# Which of the crystals of space group Fmm2 has the formation energy we want

Here we have 9 crystals of space group Fmm2, and we want the one whose formation energy is 0.85 eV/atom, within 0.05 eV/atom. We'll compute formation energy candidate by candidate with PBE+D3(BJ) in VASP.

The table below collects the volume per atom of the candidates, as found in earlier calculations.

```
candidate,volume per atom (Å³)
Cu2SiP2Cl2,20.9
InB6N7,9.9
AlB4P5,17.1
BP,15.8
Cu2WSe2S2,21.6
Cu2SnP2Cl2,20.6
TiCu2P2Cl2,19.9
AlB6N7,9.4
AlB6Sb7,22.1
```

Earlier results for crystals of space group Fmm2 show that those with a larger volume per atom mostly have a higher formation energy. We can use that to guide the choice.

The first candidate is Cu2SiP2Cl2, which gives −0.19 eV/atom.

Too low. Next is AlB6Sb7, whose volume per atom is larger at 22.1 Å³, and it gives 0.87 eV/atom.

This one meets the target of 0.85 eV/atom within the tolerance, which makes it the crystal we were after.